Finding the strain along [001] under uniaxial stress that gives ZrHfSe2S2 (Cm) the wanted density

Target: a density of 5.854 g/cm³ for ZrHfSe2S2 (Cm), within 0.006 g/cm³, to be reached by adjusting the strain along [001] under uniaxial stress. Runs use PBE+D3(BJ) in GPAW. The settings open to us are limited to 0, +0.75, +1.5 and +2.25 %.

First run at +1.5 % gives 5.872 g/cm³. Stretching a crystal usually lowers its density. With the current value too high, that points to +2.25 %, which gives 5.844 g/cm³. The target of 5.854 g/cm³ is bracketed by +1.5 % and +2.25 %, adjacent settings whose results both fall outside the tolerance. The nearer one is +2.25 % (5.844 g/cm³). By straight-line interpolation the target would be reached at about +1.98 %.